Finding the share of Mg replaced by Cd at which MgTe (R3m) reaches a set mean nearest-neighbour distance

Aim: find the share of Mg replaced by Cd at which the mean nearest-neighbour distance of MgTe (R3m) reaches 2.7984 Å, within 0.0010 Å. Calculations with HSE06 in the unnamed plane-wave code answer this. Runs are possible only at 0, 16.7, 66.7, 83.3 and 100 %.

Start at 83.3 %. The run gives 2.8275 Å. Too high. With one run, the way to go is unclear. The second run, at 66.7 %, gives 2.8165 Å. A straight line through the last two runs reaches the target at about 39 %. The nearest available setting is 16.7 %. It gives 2.8009 Å.

The value moved toward the target but did not reach it. So the run at 0 % goes further. It gives 2.7980 Å. This is close enough. The search stops. An interpolation between runs gives about 2.3 % for exactly 2.7984 Å.